At what pressure does the density of KZnF3 (cubic perovskite) come to 4.09 g/cm³? A result within 0.03 g/cm³ is accepted, and each run is made with PBEsol in VASP. Only a limited set of settings is available for the calculations, namely 0, 3, 6 and 12 GPa.

At 0 GPa, the calculation yields 4.01 g/cm³.
It is known that pressure raises the density. With the current value too low, the setting is therefore moved to 6 GPa, and 4.28 g/cm³ is obtained.
If the last two points are joined by a straight line, the target is met at roughly 1.8 GPa. At 3 GPa, the nearest setting that can be used, the result is 4.15 g/cm³.
Between 0 GPa and 3 GPa, which are neighbours among the available settings, the result passes through 4.09 g/cm³. Neither value is within the tolerance, however. The setting 3 GPa comes closest, giving 4.15 g/cm³. If a straight line is drawn between the two results, the target is met at about 1.7 GPa.